### Selection among crystals of space group I-4 by band gap

Problem: which of 10 crystals of space group I-4 has a band gap of 3.9 eV within 0.2 eV? The band gap is calculated one candidate at a time with PW91 in SIESTA. The mean nearest-neighbour distance of each candidate is known from earlier calculations and is listed below.

| candidate | mean nearest-neighbour distance (Å) |
|---|---|
| CaGa2Se4 | 2.526 |
| Cu2ZnSnSe4 | 2.471 |
| BPO4 | 1.493 |
| AlGaIn2N4 | 1.996 |
| Ga2CdSe4 | 2.502 |
| ZnGa2Se4 | 2.475 |
| SrCaScVO6 | 2.039 |
| AlIn2SbN4 | 2.058 |
| LiMnPO4 | 1.704 |
| AlIn4Sb5 | 2.795 |

Rule from earlier results, limited to crystals of space group I-4: a larger mean nearest-neighbour distance mostly goes with a smaller band gap. This rule guides the choice.

The first run, on ZnGa2Se4, yields 1.4 eV. The value is below the target, which calls for a smaller mean nearest-neighbour distance. SrCaScVO6, at 2.039 Å, gives 1.5 eV. The result falls short of the target. The next candidate has a smaller mean nearest-neighbour distance: BPO4 (1.493 Å), giving 7.3 eV. From a straight line through the two latest results, the mean nearest-neighbour distance sought is about 1.813 Å, so LiMnPO4, whose mean nearest-neighbour distance of 1.704 Å is nearest among those remaining, is calculated next. It gives 2.8 eV. For the target of 3.9 eV, the results so far and the search rule place the mean nearest-neighbour distance of the wanted crystal between 1.493 Å and 1.704 Å. None of the untried candidates falls within these bounds. The nearest value found was 2.8 eV, for LiMnPO4.